### Share of S replaced by Te as a handle on the refractive index of Mg2ZnHgS4 (I-42m)

What we want is the share of S replaced by Te at which Mg2ZnHgS4 (I-42m) has a refractive index of 2.587, give or take 0.020. To find it, we run r2SCAN calculations in the unnamed plane-wave code. Before guessing, remember that the setting can only be 0, 25, 50, 75 and 100 %, because those are the runs we are able to do.

Starting with 50 %, the result is 2.508.

Since the value is below the target and one run doesn't show the direction, we add a second run at 25 %, which gives 2.387.

Drawing a straight line through these two points, the target falls at roughly 66 %. We go to 75 %, the closest setting we can use, and get 2.596.

Close enough to 2.587, and the search ends after three runs.

Here are all the runs from above, listed in the order they were done.

| share replaced (%) | long-wavelength refractive index |
|---|---|
| 50 | 2.508 |
| 25 | 2.387 |
| 75 | 2.596 |